### Finding the strain along [010] under uniaxial stress that gives Mg4TeS3 (Pm) a chosen minimum direct gap

At which strain along [010] under uniaxial stress does the minimum direct gap of Mg4TeS3 (Pm) reach 2.24 eV, within 0.01 eV? Calculations with PW91 in SIESTA answer this. Before these calculations, all crystal structures had been relaxed with r2SCAN. The available settings are limited to 0, +0.75, +1.5 and +2.25 %.

The first run, at 0 %, gives 2.18 eV. The first run used an end setting. Its result is too low. So the remaining candidates all lie on one side. The run at +0.75 % comes next. It yields 2.24 eV. This matches the target of 2.24 eV within the tolerance. The search stops here.